# Screening of crystals of space group P-6m2 that contain bromine by density

Calculations with LDA in SIESTA 5.4.2 were made, one candidate at a time, to find which of 10 crystals of space group P-6m2 that contain bromine had a density of 5.247 g/cm³ within 0.200 g/cm³.

The table below lists the known mean atomic mass of each candidate.

| candidate | mean atomic mass (u) |
|---|---|
| NbPBr | 68 |
| TaPBr | 97 |
| WMoP2Br2 | 84 |
| NbBi2SbBr2 | 132 |
| TaAsBr | 112 |
| Sr2IBr3 | 90 |
| Sn2SbBr | 110 |
| VInP2Br2 | 65 |
| WPBr | 98 |
| NbSbP2Br2 | 73 |

Previous results for crystals of space group P-6m2 that contain bromine indicated that the density mostly rose with the mean atomic mass, those with a higher mean atomic mass having a higher density. The search followed this.

WMoP2Br2 came first and gave a density of 7.913 g/cm³. Too high, so the search moved to a lower mean atomic mass, choosing NbPBr at 68 u. It gave 5.936 g/cm³. A straight line through the last two results put the target at a mean atomic mass of about 62 u. Of the candidates left, VInP2Br2 came nearest, at 65 u, and gave 4.910 g/cm³. The search ended without a match. From the results so far and the rule that guided the search, the wanted crystal was expected to have a mean atomic mass between 65 u and 68 u, but none of the untried candidates fell in that range. The closest result was that of VInP2Br2, at 4.910 g/cm³.